I go through 9 crystals that contain antimony one by one, calculating the maximum atomic spin moment with PBEsol in SIESTA, until one is within 0.1 μB of 2.2 μB.

Earlier calculations give the following density of states near the Fermi level for the candidates:

| candidate | DOS within 0.2 eV of the Fermi level (states/eV per atom) |
|---|---|
| Mn2CdCuSb2 (R3m) | 0.5 |
| MnPd2Sb (Heusler) | 0.4 |
| Mn3Cu3BiSb2 (P3m1) | 0.5 |
| FeNiSb (P-62m) | 0.9 |
| Cr2SbTe (P-6m2) | 0.5 |
| FeRuSb2O6 (C2/m) | 0.7 |
| MnNiSb (half-Heusler) | 0.2 |
| Mn2CdNiSb2 (R3m) | 0.5 |
| MnSb (NiAs type) | 0.6 |

In earlier results for crystals that contain antimony, densities of states near the Fermi level and maximum atomic spin moments mostly move in opposite directions, a higher density of states near the Fermi level with a smaller maximum atomic spin moment. That guides which candidate I try. For Mn2CdNiSb2, the first candidate, the maximum atomic spin moment is 4.0 μB. Since the value is too high, I pick FeNiSb, whose density of states near the Fermi level is higher at 0.9 states/eV per atom. Result: 2.2 μB. This is the crystal I was looking for, and the search ends after two runs.